# Selection from crystals that contain sulfur on the basis of effective electron mass

Which of 8 crystals that contain sulfur has an effective electron mass of 0.14 mₑ, within 0.01 mₑ, was determined by calculating the effective electron mass of the candidates one by one with r2SCAN+D3(BJ) in GPAW. The crystal structures had been relaxed beforehand with PBE.

For each candidate, the minimum direct gap obtained in earlier calculations is summarized in the table below.

| candidate | minimum direct gap (eV) |
|---|---|
| Zn2CdTeS2 (Imm2) | 1.1 |
| MgZn2TeS2 (Imm2) | 1.7 |
| CaZn2TeS2 (Imm2) | 1.3 |
| CsCu3S2 (P-3m1) | 2.1 |
| Al2CS (R3m) | 2.2 |
| Zn2CdHgS4 (P3m1) | 1.1 |
| BaMgS2 (R-3m) | 3.1 |
| Zn2BeTeS2 (Imm2) | 1.8 |

Among crystals that contain sulfur, a larger minimum direct gap has been found in earlier results to go mostly with a larger effective electron mass, and the selection was guided accordingly.

The calculation for CaZn2TeS2, chosen as the first candidate, yielded 0.23 mₑ. The value being above the target, the next candidate was Zn2CdTeS2, which has a smaller minimum direct gap (1.1 eV). It gave 0.14 mₑ. With this value, the crystal sought was found, and no further candidates were examined.